To establish the biaxial strain in the (10-10) plane that gives ScAl2InN4 (P3m1) a mean nearest-neighbour distance of 1.955 Å (tolerance 0.001 Å), a series of CHGNet 0.3.0 calculations was performed with the chgnet package. Runs are available at -3, -2, -1 and 0 % and at no other settings.

The first run was performed at 0 % and gave 1.974 Å. It is known that stretching a crystal usually moves its atoms apart. With the current value too high, the search moved to -1 %, where the result was 1.967 Å. The last two results, joined by a straight line, point to about -2.7 %. A calculation at the nearest available setting, -3 %, gave 1.955 Å. With this value inside the tolerance, the search was concluded.

For reference, the runs described above are summarised below in chronological order.

```
strain (%),mean nearest-neighbour distance (Å)
0,1.974
-1,1.967
-3,1.955
```